**Matching a wanted mean nearest-neighbour distance within crystals of three elements**

I wanted to find, among 9 crystals of three elements, one with a mean nearest-neighbour distance of 2.77 Å give or take 0.03 Å. Each candidate was calculated in turn with PBE in VASP. Here are the candidates with their known mean atomic mass:

| candidate | structure | mean atomic mass (u) |
|---|---|---|
| Cd5Te3Se2 | I-4m2 | 110.28 |
| HfVSi2 | Pmmm | 71.40 |
| RbHO | Cmcm | 34.16 |
| LiMg2Pt | Heusler | 62.66 |
| YMn2O4 | I4_1/a | 37.54 |
| BaLiBi | P-6m2 | 117.75 |
| NbMoN2 | P-3m1 | 54.22 |
| YTaO4 | C2/c | 55.64 |
| KLaSi4 | Pmmm | 48.39 |

I chose the next candidate using a trend from earlier results: for crystals of three elements, a higher mean atomic mass mostly means a larger mean nearest-neighbour distance. For HfVSi2, my first candidate, the mean nearest-neighbour distance is 2.63 Å. That is too low. The next candidate has a higher mean atomic mass. It is Cd5Te3Se2, at 110.28 u, and it gives 2.78 Å. So this crystal is the answer, after two runs.